Which of 10 crystals that contain nitrogen has a density of 4.6 g/cm³, within 0.3 g/cm³? We calculate the density with PBEsol in VASP 6.6.1, one candidate at a time.

The mean atomic mass is already known for each candidate. The table lists it.

| candidate | mean atomic mass (u) |
|---|---|
| FePb2N2 (I4/mmm) | 99.7 |
| ScAlB2N4 (R3m) | 18.7 |
| Al3GaAs2N2 (Fmm2) | 41.1 |
| Ta4WMo3N8 (C2/m) | 81.7 |
| Y2ScAlGaN5 (Cm) | 39.0 |
| FeWN2 (P6_3/mmc) | 66.9 |
| Ga7As2P3N2 (Imm2) | 54.2 |
| GaAlN2 (Cm) | 31.2 |
| HfRu3N4 (C2/m) | 67.2 |
| MnMoN2 (P-6m2) | 44.7 |

In crystals that contain nitrogen, mean atomic mass and density mostly rise together: a higher mean atomic mass goes with a higher density. Earlier results show this, and we use it here. The search begins with Y2ScAlGaN5, which gives 5.5 g/cm³. This is too high. So the next crystal should have a lower mean atomic mass. We take GaAlN2, with mean atomic mass 31.2 u. It gives 4.7 g/cm³. This is the crystal we wanted. It took two runs.